This search asks which share of Se replaced by S gives TaMoSe4 (single layer) a lattice parameter a of 3.3285 Å, to within 0.0060 Å. Each step is an r2SCAN calculation in GPAW. We can compute the crystal only at 0, 25, 50, 75 and 100 %.

We start at 50 % and obtain 3.3422 Å. That is too high, and one run does not show which way to go, so we try 100 %. It gives 3.2753 Å.

The results at 50 % and 100 % enclose the target. At 75 %, between the two, the value is 3.3101 Å. No setting meets the target. The neighbours 50 % and 75 % bracket 3.3285 Å, but both miss it by more than the tolerance allows. Of the two, 50 % comes closest with 3.3422 Å, and a straight line between them crosses the target near 61 %.